Sought is a crystal among 8 crystals of space group P2/m that contain oxygen whose Young's modulus is 102 GPa (within 8 GPa). Candidates are calculated one after the other with MACE-MPA-0, using MACE. From earlier calculations, the following values of volume per atom are available for the candidates:

| candidate | volume per atom (Å³) |
|---|---|
| Zn2GaAgO4 | 11.810 |
| SiGeSn2O8 | 10.670 |
| SiSn3O8 | 11.380 |
| BaSrSb4O12 | 15.735 |
| TiNbV2O8 | 11.115 |
| Y4SbClO4 | 18.677 |
| TiTa3O8 | 11.715 |
| SiGe3O8 | 9.294 |

Among crystals of space group P2/m that contain oxygen, a larger volume per atom has mostly been found together with a lower Young's modulus in earlier results. The choice of the next candidate was guided by this.

First, SiGeSn2O8 is tried, giving 286 GPa. With the result above the target, BaSrSb4O12 is calculated next, as its volume per atom of 15.735 Å³ is larger. This yields 113 GPa. Since the value is too high, a larger volume per atom is looked for. Y4SbClO4 (18.677 Å³) is chosen and gives 90 GPa. Search outcome: no match. According to the guiding rule and the values computed so far, the wanted crystal should have a volume per atom in the range 15.735 Å³ to 18.677 Å³. No candidate left untested falls within this range. The closest value, 113 GPa, was given by BaSrSb4O12.